At which pressure does the density of Nb (bcc) come to 8.707 g/cm³, within 0.010 g/cm³? The question was answered with SevenNet-l3i5 calculations carried out in SevenNet. Runs are available at 0, 2, 4 and 6 GPa and at no other settings, which means the setting in question can only be one of these.

A first calculation at 0 GPa yields 8.425 g/cm³. It is known that pressure raises the density. With the current value too low, this pointed the search toward 4 GPa, and the run there gave 8.611 g/cm³. A straight line through the last two runs reaches the target at about 6.1 GPa, so the nearest available setting, 6 GPa, is taken next and gives 8.700 g/cm³. This satisfies the tolerance, and the search is complete.